Calculations with MACE-MPA-0 in MACE 0.3.16 were made, one candidate at a time, to find which of 11 crystals of space group I-4m2 that contain tin reached a density of 5.6 g/cm³, within 0.1 g/cm³. The search made use of the mean atomic mass, known for every candidate, as listed in the following table.

```
candidate,mean atomic mass (u)
SiSn,73.4
Ge5Sn2Pb3,122.2
LaFePtSn2,125.5
Si3Ge5Sn2,68.5
Ge2Sn3C,85.6
SnSb,120.2
InSnO4,49.6
LaGeSn,110.1
Sn4TeSeS2,93.2
SnPb,163.0
Sn4Pb,136.4
```

Earlier results for crystals of space group I-4m2 that contain tin showed that those with a higher mean atomic mass mostly had a higher density, and this guided the choice of candidates. For the first candidate, LaGeSn, the calculation gave a density of 6.6 g/cm³. The value exceeded the target, and Ge2Sn3C, whose mean atomic mass of 85.6 u was lower, was calculated next. It gave 5.9 g/cm³. From the last two results, a straight line suggested a mean atomic mass of about 75.1 u. Among those left, SiSn was nearest at 73.4 u, and its result was 5.6 g/cm³. This crystal therefore matched the target of 5.6 g/cm³, and the search was complete after three runs.